Biaxial strain in the (0001) plane needed for a given density in MgZn2S3 (P3m1)

At what biaxial strain in the (0001) plane does the density of MgZn2S3 (P3m1) come to 3.56 g/cm³, within a tolerance of 0.01 g/cm³? Calculations with LDA in GPAW 26.7.0 are used to find out. Calculations for this entry are available only at 0, +1, +2 and +3 %.

The search begins at +3 %, where the result is 3.43 g/cm³. Given that stretching a crystal usually lowers its density, a result that is too low calls for a move toward +2 %. The run there gives 3.47 g/cm³.

By a linear estimate from the last two runs, the target should lie near -0.2 %. Using the closest available setting, 0 %, gives 3.56 g/cm³. With this the result falls inside the tolerance, so no further runs are needed.